### Candidates from crystals of two elements with a required minimum direct gap

The question here is which of 10 crystals of two elements has a minimum direct gap of 5.5 eV, within 0.2 eV. The minimum direct gap is calculated one candidate at a time with LAK in VASP 6.6.1. Before these calculations, all structures were relaxed with r2SCAN.

Each candidate's mean atomic mass, which is known beforehand, is given below.

| candidate | structure | mean atomic mass (u) |
|---|---|---|
| SnO2 | Fd-3m | 50 |
| SiC | zinc blende | 20 |
| ZrO2 | Pca2_1 | 41 |
| GeO2 | Pccn | 35 |
| Nb2O5 | Pbam | 38 |
| HgP4 | P2_1/c | 65 |
| Si5Ge3 | Pm | 45 |
| AlN | R3m | 20 |
| SnO2 | rutile | 50 |
| BaO2 | I4/mmm | 56 |

Earlier results for crystals of two elements show that those with a higher mean atomic mass mostly have a smaller minimum direct gap. This guides the choice of the next candidate. Starting with ZrO2, we obtain a minimum direct gap of 4.6 eV. This is too low, so a crystal with a lower mean atomic mass is next: Nb2O5, whose mean atomic mass is 38 u. It gives 3.1 eV. The step to Nb2O5 increased the distance to the target. Clearly the mean atomic mass does not account for everything, so we continue. Since the value is too low, the next candidate is SiC, with a lower mean atomic mass of 20 u. Its result is 5.5 eV. Since this is within the tolerance of the target, no further crystals need to be examined.